For Zn2Hg2TeSe3 (Pm), the uniaxial stress depends on the strain along [100] under uniaxial stress. This search finds the strain along [100] under uniaxial stress that gives a uniaxial stress of 1.941 GPa, within 0.200 GPa. The calculations are done with r2SCAN in the unnamed code. The available settings are limited to -2.4, -1.2, +1.2 and +2.4 %.

The starting setting is -2.4 %. The calculated value there is -1.801 GPa. The current value is too low. It is known that more stretching needs more tensile stress. The search therefore moves to +1.2 %, which gives 0.942 GPa. A linear estimate from the last two runs puts the target near +2.5 %. The closest setting that can be used is +2.4 %. It gives 1.891 GPa. This meets the tolerance. The workflow ends the search.